To find the crystal among 13 crystals of four elements whose shear modulus is 127.47 GPa, within 4.00 GPa, the candidates were calculated one by one with UPET at the PET-OMat-S level. The following table summarises the mean nearest-neighbour distance of each candidate as known from earlier calculations.

```
candidate,structure,mean nearest-neighbour distance (Å)
Cd4TeSeS2,P3m1,2.63
Mg3SnPb2Se6,C2/m,2.86
La2MnFeO6,Fm-3m,2.12
YRhRu2Si2,Cmmm,2.54
SrCoCO2,P4/mmm,2.08
CoNi2Mo2Si4,P3m1,2.35
AlInAsP,Pmm2,2.48
NiPdRuSi6,P3m1,2.40
Lu5Y2GaN8,P4/mmm,2.32
La2AlBO6,P4/mmm,1.93
MgZn3CdS5,R3m,2.39
TiNb2VO8,C2/m,2.01
In2AgAuPd2,P-6m2,2.76
```

Since earlier results for crystals of four elements show that a larger mean nearest-neighbour distance generally comes with a lower shear modulus, this was used as a guide in the search.

1. Starting with CoNi2Mo2Si4, the shear modulus comes out as 52.60 GPa.
2. The value is below the target, so the search moves to a candidate with a smaller mean nearest-neighbour distance. This is La2AlBO6, whose mean nearest-neighbour distance is 1.93 Å, and it gives 124.76 GPa.

This value is sufficiently close to the target, so this crystal is the one the search was aiming for.